The formation energy of AlMo3 (Immm) should come to 0.03 eV/atom, within 0.01 eV/atom. I search over the share of Mo replaced by W, with r2SCAN in VASP. The available settings are 0, 33.3, 66.7 and 100 %, and nothing in between.

At 0 % the result is -0.11 eV/atom. I started at one end of the available settings and the value was too low. Every remaining setting lies on one side. With 33.3 % the value is -0.07 eV/atom. Right way, too small a step. I try 66.7 %, which gives -0.01 eV/atom. From a straight line through the last two runs: about 89 %. Next run at 100 %, the closest I can use. Result: 0.03 eV/atom. This is close enough to 0.03 eV/atom. The search ends after four runs.